The density of Sb2Se3 (Pnma) is to reach 6.016 g/cm³ within 0.010 g/cm³. The biaxial strain in the (100) plane needed is found by calculations with PET-OMat-S+D3(BJ) in UPET 0.3.1. Only the settings -1.5, -0.75, 0, +0.75 and +1.5 % are available for runs.

The first run, at 0 %, gives 6.045 g/cm³.

The value so far is too high. Since stretching a crystal usually lowers its density, the next setting is +0.75 %, which gives 5.993 g/cm³. No setting meets the target of 6.016 g/cm³. The neighbouring settings 0 % and +0.75 % bracket it, but neither is within tolerance. Closest is +0.75 % with 5.993 g/cm³. A linear interpolation reaches the target at about +0.42 %.